At which pressure does the lattice parameter a of ZrTiSi2 (Pmmm) reach 3.7423 Å, within 0.0020 Å? Calculations with PBEsol in VASP 6.6.1 answer this. Runs can only be done at 0, 2, 4, 6 and 8 GPa. Nothing in between is available.

We start at 4 GPa and obtain 3.7384 Å. So far the result is too low. It is known that pressure usually shortens the lattice parameters. This points to 0 GPa as the next setting, and it gives 3.7616 Å. With the target bracketed by 0 GPa and 4 GPa, the next setting is 2 GPa. The result is 3.7489 Å. Between the neighbouring settings 2 GPa and 4 GPa the result passes 3.7423 Å, yet neither lands within the tolerance. 4 GPa is nearer, at 3.7384 Å. By straight-line interpolation, the target would be reached at about 3.3 GPa.